### Finding the shear strain between [001] and [110] at which SiO2 (rutile) has the minimum direct gap we want

Here is the question. At which shear strain between [001] and [110] does the minimum direct gap of SiO2 (rutile) reach 7.62 eV, within 0.01 eV? We answer it with HSE06@PBE calculations in GPAW. The geometries were fixed in advance. They had been relaxed with LDA. There are runs at 0, +2.25, +4.5 and +6.75 %. Those are the only settings we can use.

Start with +4.5 %. The value comes out at 7.69 eV. The result is too high. We need a second point to see the trend. At 0 % we get 7.74 eV. Wrong direction. The next run is at +6.75 %, on the other side. The result is 7.62 eV. This meets the target 7.62 eV within the tolerance. No more runs are needed.